For Bi4Sb2Te9 (single layer), the biaxial strain in its plane is varied until the ionisation energy equals 5.22 eV within 0.01 eV. Each run is a PBEsol calculation in VASP. Calculations can be carried out for -1, -0.5, 0, +0.5 and +1 % only, and at no other setting.

Starting at −1 %, the calculation gives 5.09 eV. Result of the first run, made at an extreme setting: too low. This leaves settings on one side only. 0 % is run next and gives 5.16 eV. By a linear estimate, the target lies at about +0.86 %. Running at the nearest available setting, +1 %, gives 5.22 eV. This satisfies the tolerance, so no further runs are needed. Total: three runs.